## Search over biaxial strain in the (100) plane for a specified volume per atom of Si2Ge3Sn2C (Cm)

For Si2Ge3Sn2C (Cm), the biaxial strain in the (100) plane is sought at which the volume per atom equals 23.0 Å³ to within 0.1 Å³. The volume per atom is calculated with PET-OMat-S using UPET. Only the settings -1.5, 0, +1.5 and +3 % were available for the calculations.

At 0 %, the result was 22.0 Å³. It is known that stretching a crystal usually gives it more volume. As the present value is too low, the search moved to +3 %, which gave 23.0 Å³. The result agrees with the target of 23.0 Å³ within the tolerance, so no further runs are needed. The search took two runs.